We want to find the biaxial strain in the (0001) plane at which Hf2CN4 (P-3m1) has an effective hole mass of 1.30 mₑ, within 0.04 mₑ. The runs are done with r2SCAN, using the unnamed plane-wave code. We should keep in mind that runs can only be made at the following settings: 0, +1, +2 and +3 %.

The first calculation is done at 0 %. It gives 1.38 mₑ. With the first run at one end of the range and its value too high, there is only one direction left to search. +2 % comes next and yields 1.12 mₑ. From a linear estimate based on the last two runs, the target should lie near +0.6 %. The run at +1 %, as close as the settings allow, gives 1.20 mₑ. Here the search ends without a match. The settings 0 % and +1 % are neighbours, and the target of 1.30 mₑ falls between their results, but neither result lies within the tolerance. The closer of the two is 0 %, at 1.38 mₑ. A straight line between the two results would reach the target at about +0.4 %.